The biaxial strain in the (0001) plane is varied until the calculated volume per atom of W2Mo (CdI2 type) comes within 0.03 Å³ of 15.68 Å³. All runs use PET-MAD-S 1.6 in UPET. Calculations can be carried out only at the following settings: -1.5, -0.75, 0, +0.75 and +1.5 %.

The initial run is made at 0 % and gives 15.87 Å³.

At this stage the result was too high. It is known that stretching a crystal usually gives it more volume. Accordingly, the search moved to -1.5 %, where the calculated value was 15.60 Å³.

A linear estimate from the last two runs places the target near -1.06 %. The closest available setting is -0.75 %, which gives 15.73 Å³.

Between the adjacent settings -1.5 % and -0.75 % the calculated value passes the target of 15.68 Å³, but neither result is within the tolerance. Interpolating linearly gives an estimated setting of about -1.04 %. The closest result obtained is that for -0.75 %, 15.73 Å³.